We look for the biaxial strain in the (100) plane that brings the band gap of ZrPtS4 (P2/m) to 0.50 eV, with a tolerance of 0.01 eV. Each run uses PBE+rVV10L in VASP 6.6.1. You start from structures that were already relaxed with PBE+D3(BJ). You can run the calculation only at -3, -2, -1 and 0 %.

Run one uses 0 % and returns 0.55 eV.

The first value is too high, and the setting behind it already lies at the edge of the range. The remaining candidates all lie on one side, and -2 % comes next. It yields 0.50 eV.

With this result the search is complete.